### Which share of P replaced by N puts the lattice parameter c of Ga2AsP (P3m1) where I want it

I am searching for the share of P replaced by N that brings the lattice parameter c of Ga2AsP (P3m1) to 6.1915 Å, within 0.0200 Å. Each run is a PBE calculation in VASP. For this, I am restricted to runs at 0, 33.3, 66.7 and 100 %.

Starting at 0 %, I get 6.5392 Å.

My starting point was already at the end of the range, and the result there was too high. That leaves only one direction to go, so the next run was 66.7 %, which gave 6.1952 Å.

That matches 6.1915 Å within tolerance. Done.